To find the biaxial strain in its plane at which the band gap of Sb6Te8S (single layer) comes to 0.488 eV, give or take 0.009 eV, I did a series of AM05 runs in SIESTA. I have 0, +0.8, +1.6 and +2.4 % to choose from when setting up runs, and nothing in between.

First run: 0 %, result 0.608 eV. The next run uses +1.6 % and gives 0.485 eV. I chose it because the first run, made at the extreme setting, gave a result that was too high, so only settings on one side were left. That is within the tolerance, so the search ends here.